Matching a target effective hole mass within a set of crystals that contain aluminium

This search asks which of 13 crystals that contain aluminium reaches an effective hole mass of 0.55 mₑ, with a tolerance of 0.01 mₑ. The calculations use LDA in CP2K 2026.2 and treat the candidates one by one. The geometry of each crystal was taken from a previous relaxation, which used r2SCAN as its method.

For each candidate we also know the minimum direct gap from previous calculations. These values are collected in the following table.

```
candidate    structure  minimum direct gap (eV)
Al5GaN6          P-6m2                     2.63
Al3GaP4             Cc                     1.51
Al2Ga4As3P3       P3m1                     0.67
Al2BP3            P3m1                     0.99
AlIn2N3           P3m1                     0.39
Al2Ga2As3P       P-4m2                     1.07
Sc5Al3N8          R-3m                     1.41
Al2Ga3N5         I-4m2                     2.59
Al8SbAs7            Pm                     1.16
Al6As5P             Cm                     1.82
Al5B2N7            R3m                     3.81
Sc7AlN8           Fmm2                     1.27
Sc3Al2N5          C2/m                     1.31
```

We can let earlier results guide the search. Among crystals that contain aluminium, those with a larger minimum direct gap have mostly also shown a larger effective hole mass.

Our first choice is Al2Ga3N5. Its effective hole mass turns out to be 0.50 mₑ. To bring the value up toward the target, we pick a crystal with a larger minimum direct gap, namely Al5GaN6 with 2.63 eV. It yields 0.55 mₑ. That is close enough to 0.55 mₑ, which makes this crystal the one we wanted. We needed two runs to find it.